## Finding the pressure that gives GaInSb2 (P3m1) the wanted density

Target: a density of 5.39 g/cm³ for GaInSb2 (P3m1), within 0.01 g/cm³, to be reached by adjusting the pressure. Runs use PET-OMat-S in UPET. Possible settings: 0, 0.5, 1 and 2 GPa only.

The first run, at 1 GPa, gives 5.46 g/cm³. Next run: 0 GPa, chosen because the value is too high and pressure raises the density. It gives 5.33 g/cm³. A linear estimate from the last two runs points to about 0.46 GPa. The closest available setting, 0.5 GPa, gives 5.39 g/cm³. The search ends with this run, as the result lies within the tolerance.